## Adjusting strain along [100] under uniaxial stress to reach a target maximum atomic spin moment in NbVO4 (Cmmm)

For NbVO4 (Cmmm), the strain along [100] under uniaxial stress is varied until the maximum atomic spin moment comes to 1.572 μB within 0.007 μB, with each run calculated by PBEsol in VASP. For now, the runs are limited to the settings -4.5, -3, -1.5 and 0 %.

The first run, at 0 %, gives 1.486 μB. Too low at the extreme setting means the remaining settings are all on one side. The next run uses −3 % and returns 1.553 μB.

Using a straight line through the two latest results gives about −3.9 %, and the run at −4.5 %, the nearest setting, gives 1.588 μB. The search ends without a setting that meets the tolerance. Results for the neighbouring settings −4.5 % and −3 % bracket 1.572 μB, yet both miss it. Closest is −4.5 %, with 1.588 μB, and linear interpolation places the target near −3.8 %.